# Choosing the pressure that gives NiSi2 (fluorite) a wanted volume per atom

The task is to find the pressure that gives NiSi2 (fluorite) a volume per atom of 12.786 Å³. The result may differ from the target by 0.030 Å³. Each run uses PET-OMAD-S in UPET. Runs can be carried out at 0, 2, 4, 6 and 8 GPa and at no other settings.

The first run is at 0 GPa. It gives 13.082 Å³.

The last value was too high. It is known that pressure lowers the volume per atom. We therefore try 4 GPa. With this setting the result is 12.770 Å³.

That meets the target of 12.786 Å³. No further runs are needed.

If we interpolate between the runs, exactly 12.786 Å³ corresponds to about 3.79 GPa.